At which biaxial strain in the (110) plane does the volume per atom of YN (rock salt) come to 14.365 Å³, within 0.040 Å³? Calculations with revM06 in VASP are used to answer this. The available settings are limited to -1.6, -0.8, 0, +0.8 and +1.6 %.

A first run at 0 % yields 14.702 Å³.

The last result is too high. Given that stretching a crystal usually gives it more volume, the search moves to −1.6 %. This setting yields 14.350 Å³. The value falls inside the tolerance, which ends the search.